The goal: among 10 crystals of two elements, find a density of 8.0 g/cm³. Within 0.3 g/cm³ is fine. The density comes from PET-MAD-S 1.6, run in UPET, candidate by candidate. First, the mean atomic mass. We already have it for all of them:

\begin{tabular}{lr}
\hline
candidate & mean atomic mass (u) \\
\hline
Cu3Rh (Cu3Au type) & 73.4 \\
SiP2 (Pa-3) & 30.0 \\
Ge9C (R3m) & 66.6 \\
Zr2Ag (Cmmm) & 96.8 \\
MgAl (R-3m) & 25.6 \\
GeO2 (Cc) & 34.9 \\
Si5C3 (P-43m) & 22.1 \\
Al5Mo (P6\_322) & 38.5 \\
AgAu (WC type) & 152.4 \\
Ge4Sn (C2/m) & 81.8 \\
\hline
\end{tabular}

We look at earlier results for crystals of two elements. Those with a higher mean atomic mass mostly show a higher density. So we choose with that in mind.

We start with Al5Mo. Its density comes out at 4.2 g/cm³. That's below the target. We go for a higher mean atomic mass: Ge4Sn, with 81.8 u. Result: 5.4 g/cm³. Below target. Next is Zr2Ag, whose mean atomic mass is higher, at 96.8 u. We get 7.8 g/cm³. That is close enough to 8.0 g/cm³. We are done after three runs.